## Crystals of space group R-3m: finding a match for a target minimum direct gap

The question is which of 10 crystals of space group R-3m reaches a minimum direct gap of 1.7 eV, give or take 0.3 eV. Each candidate gets its own PBE+D4 calculation in VASP. Earlier calculations give us the mean nearest-neighbour distance for each candidate, listed here:

| candidate | mean nearest-neighbour distance (Å) |
|---|---|
| NaInO2 | 2.28 |
| Mg3ZnO4 | 2.11 |
| NaHF2 | 1.44 |
| Bi2Se3 | 2.90 |
| AgHF2 | 1.48 |
| MgI2 | 2.91 |
| Bi2Te3 | 3.10 |
| Sr2HN | 2.64 |
| LiAlO2 | 1.96 |
| As2Se3 | 2.66 |

So to pick the next candidate, we lean on what earlier results show for crystals of space group R-3m: those with a larger mean nearest-neighbour distance mostly have a smaller minimum direct gap. Our first calculation is for As2Se3, and it gives 0.2 eV. Too low. Next is Mg3ZnO4, whose mean nearest-neighbour distance is smaller at 2.11 Å, and it gives 3.3 eV. A linear estimate from the last two runs points to a mean nearest-neighbour distance of around 2.39 Å. So next is NaInO2, at 2.28 Å, and the result is 2.1 eV. The value being too high, the search turns to Sr2HN, which has a larger mean nearest-neighbour distance (2.64 Å). Its calculated value is 1.8 eV. That matches the target of 1.7 eV within the tolerance, so this crystal is the one we wanted.